This entry searches 9 crystals of the Cu3Au type that contain titanium for a Young's modulus of 56.7 GPa, allowing a deviation of 10.0 GPa. Each candidate is calculated separately with PET-OMAD-S in UPET 0.3.1.

Earlier calculations provide the mean nearest-neighbour distance for every candidate. These values are given in the following table.

\begin{tabular}{lr}
\hline
candidate & mean nearest-neighbour distance (Å) \\
\hline
TiAl3 & 2.7923 \\
TiPd3 & 2.7344 \\
TiZn3 & 2.7250 \\
Ti3Hg & 2.8816 \\
TiRh3 & 2.6849 \\
Ti3Al & 2.8345 \\
Hf3Ti & 3.0641 \\
TiIr3 & 2.7090 \\
Ti3Au & 2.8405 \\
\hline
\end{tabular}

The choice follows a trend seen in earlier results for crystals of the Cu3Au type that contain titanium, in which a larger mean nearest-neighbour distance mostly goes with a lower Young's modulus.

Starting with TiZn3, one obtains a Young's modulus of 125.0 GPa. Since the value is too high, TiAl3 is calculated next, its mean nearest-neighbour distance (2.7923 Å) being larger. The result is 147.0 GPa. For TiAl3, the value departs from the target rather than approaching it, which shows that the mean nearest-neighbour distance is not all that matters. The search goes on. As the result exceeds the target, the next candidate should have a larger mean nearest-neighbour distance. Ti3Hg, with 2.8816 Å, gives 96.1 GPa. Being too high, this result points to a crystal with a larger mean nearest-neighbour distance. The choice falls on Hf3Ti (3.0641 Å), which yields 59.5 GPa. Its value lies within the tolerance, and this crystal is accordingly the one that was sought. The search required four runs.